Finding the biaxial strain in the (0001) plane that gives CaPd4O8 (R-3m) the wanted volume per atom

The question here is what biaxial strain in the (0001) plane brings the volume per atom of CaPd4O8 (R-3m) to 14.91 Å³, to within 0.04 Å³. Calculations with BEEF-vdW in VASP answer it. The runs are limited to the following settings: -3, -1.5, 0, +1.5 and +3 %.

At 0 % the result is 14.69 Å³. The value so far is too low. Since stretching a crystal usually gives it more volume, the next run goes to +1.5 %, which gives 14.88 Å³. That is within the tolerance, so the search stops here.